Using PBE in GPAW, we seek the strain along a shortest lattice vector under uniaxial stress for which the ionisation energy of SnS2 (single layer) comes to 6.832 eV, allowing a tolerance of 0.004 eV. Only the settings -1.6, -0.8, 0, +0.8 and +1.6 % were available for the calculations, and any answer must be drawn from them.

We begin at −0.8 %, which yields 6.773 eV.

This is too low, and a single run does not show which way to go, so a second run is made at −1.6 %. It gives 6.722 eV.

A linear estimate from the last two runs points to about +0.13 %, so we run at 0 %, the closest available setting, and obtain 6.819 eV.

The previous step moved toward the target without reaching it, so we continue to +0.8 %, which yields 6.829 eV.

This meets the target of 6.832 eV within the tolerance, and the search stops.